This section seeks the strain along [001] under uniaxial stress at which LaC2 (I4/mmm) attains a volume per atom of 16.66 Å³, to within 0.02 Å³, using PBEsol as implemented in VASP. Calculations are available only at -0.8, 0, +0.8 and +1.6 %, so the answer can be given only in terms of these settings.

The first setting tried is 0 %, which gives 16.47 Å³. It is established that stretching a crystal usually gives it more volume. As the value found up to this point is too low, the search continued at +0.8 %, where the calculation gave 16.57 Å³. Drawing a straight line through the two most recent runs places the target at roughly +1.52 %, so the next run is made at the nearest available setting, +1.6 %, and gives 16.67 Å³. This falls within the tolerance around the target of 16.66 Å³, so the search closes after three runs.